To find the biaxial strain in its plane that gives MgCdH4O4 (single layer) a film height of 3.984 Å (within 0.007 Å), we ran a series of r2SCAN calculations in VASP. Keep in mind that the calculations are available at 0, +1, +2 and +4 % and at no other settings.

Starting at 0 %, we obtain 4.123 Å.
Starting from an extreme setting, the first result was too high. Settings on that side are exhausted by definition, so we move inward to +2 %. The result there is 4.052 Å.
Drawing a straight line through the last two results, the target falls at about +3.9 %. The nearest setting we can use is +4 %. It gives 3.984 Å.
This is acceptably close to the target of 3.984 Å, so the search is complete.